Target: a net spin moment per atom of 0.83 μB, within 0.05 μB, among 12 crystals that contain oxygen. Candidates are computed one by one using WC in FLEUR MaX-R8.1. Prior to these runs, each structure was relaxed with PBEsol.

From earlier calculations, the candidates have the following densities of states near the Fermi level:

| candidate | structure | DOS within 0.2 eV of the Fermi level (states/eV per atom) |
|---|---|---|
| Ba2TaRuO6 | Fm-3m | 0.4 |
| Pr2SeO2 | P-3m1 | 3.4 |
| NiPtO2 | R-3m | 0.5 |
| CrAs2O6 | P-31m | 0.4 |
| Sm2CuO4 | I4/mmm | 1.6 |
| Sr2NbRuO6 | C2/m | 0.3 |
| TaVO4 | Cmmm | 0.5 |
| LiNiO2 | R-3m | 0.6 |
| Sr2RuSnO6 | I4/m | 0.5 |
| Pr3InO | Pm-3m | 5.0 |
| LaCoO3 | Imma | 0.7 |
| TiFeO3 | R3c | 0.4 |

Following earlier results for crystals that contain oxygen, in which a higher density of states near the Fermi level mostly came with a larger net spin moment per atom, the choice is made accordingly.

1. First up is LaCoO3: 0.24 μB.
2. Below the target, hence Pr2SeO2 next, whose density of states near the Fermi level of 3.4 states/eV per atom is higher. Result: 0.80 μB.

That matches 0.83 μB within tolerance, and this crystal is the one looked for, found after two runs.